A crystal is sought among 9 crystals that contain sulfur whose elastic constant C13 lies within 0.20 GPa of 14.48 GPa. The candidates are calculated in turn with PBE+D3(BJ), run in Quantum ESPRESSO. Earlier calculations have already determined the mean nearest-neighbour distance of each candidate. These values are listed here.

| candidate | structure | mean nearest-neighbour distance (Å) |
|---|---|---|
| SnSeS | P3m1 | 2.644 |
| AlGaSeS | P3m1 | 2.396 |
| Sn3Se4S2 | R3 | 2.656 |
| GaInS2 | P-6m2 | 2.440 |
| In2SeS | R3m | 2.596 |
| Al2SeS | R3m | 2.383 |
| GaInSeS | R3m | 2.509 |
| SnS2 | P6_3mc | 2.584 |
| In4SeS3 | P3m1 | 2.563 |

Earlier results for crystals that contain sulfur show that those with a larger mean nearest-neighbour distance mostly have a higher elastic constant C13. This guides the choice of candidates.

1. The search begins with In4SeS3, and the result is 12.90 GPa.
2. The last value is too low. Choosing a larger mean nearest-neighbour distance leads to SnSeS, with a mean nearest-neighbour distance of 2.644 Å, which gives 16.15 GPa.
3. The last two points, taken on a straight line, give about 2.602 Å as the mean nearest-neighbour distance for the target. The nearest remaining crystal is In2SeS, at 2.596 Å, and it yields 14.43 GPa.

Since this value is within the tolerance of the target, the crystal is the one sought, found after three runs.